At which biaxial strain in the (001) plane does NiW (P4/mmm) reach a maximum zone-centre phonon frequency without LO shift of 206.48 cm⁻¹, within 2.00 cm⁻¹? We answer that by running CHGNet 0.3.0 calculations in the chgnet package. Keep in mind that the choices are -1.6, -0.8, 0, +0.8 and +1.6 %. We can't do a run at any other setting.

Our first run is at 0 %, and it comes out at 199.91 cm⁻¹. That's too low, and from one run we can't tell which way to go, so we try -1.6 %. It gives 171.40 cm⁻¹. That moved us away from the target. Next is +0.8 %, on the other side, giving 206.89 cm⁻¹. This result meets the target within the tolerance, and with three runs made, we're finished. Between the runs, exactly 206.48 cm⁻¹ would fall at approximately +0.753 %, by interpolation.